Which biaxial strain in the (001) plane brings the volume per atom of RbRu4O8 (I4/m) to 12.14 Å³, within 0.03 Å³? Calculations with PET-OMAD-S, carried out in UPET, settle this. The available runs are limited to 0, +1.2, +2.4 and +3.6 %.

A first calculation at 0 % gives 11.93 Å³. At this stage the value is too low. Because stretching a crystal usually gives it more volume, the search moves to +1.2 %. The result is 12.15 Å³.

The tolerance is satisfied. The search therefore ends. An interpolation between the runs places the exact value of 12.14 Å³ near +1.15 %.